Out of 9 crystals that contain bromine, one with an effective electron mass of 0.19 mₑ is wanted, within 0.01 mₑ. The effective electron mass of each candidate is calculated separately, with PBE in FLEUR MaX-R8.1. The structures used here come from an earlier relaxation with PBEsol.

For each candidate, the band gap has been calculated before. These values are collected in the table below.

```
candidate,band gap (eV)
Tl2IBr (P4/mmm),1.59
Li4BrCl3 (C2/m),5.64
Cs3I2Br (I4/mmm),4.00
Cs2PdBr6 (Fm-3m),0.67
MgSnPbBr6 (P312),1.81
Li3AgBr4 (Pm-3m),1.17
CaBr2 (Pnnm),4.59
Cd2BrCl3 (P-6m2),1.10
Ag3Br2Cl (P-6m2),0.66
```

The selection is guided by a trend seen in earlier results for crystals that contain bromine: a larger band gap mostly comes with a larger effective electron mass. The first candidate is Li4BrCl3, and its effective electron mass comes out at 0.45 mₑ. This is too high, so the next candidate has a smaller band gap: Cs3I2Br, whose band gap is 4.00 eV. It gives 0.36 mₑ. A straight line through the last two results puts the target at a band gap of about 0.90 eV. Of the candidates left, Cd2BrCl3 comes nearest, at 1.10 eV, and it gives 0.25 mₑ. That is too high. A candidate with a smaller band gap is needed, so Ag3Br2Cl (0.66 eV) comes next and gives 0.19 mₑ. This crystal meets the requirement, and the search ends here.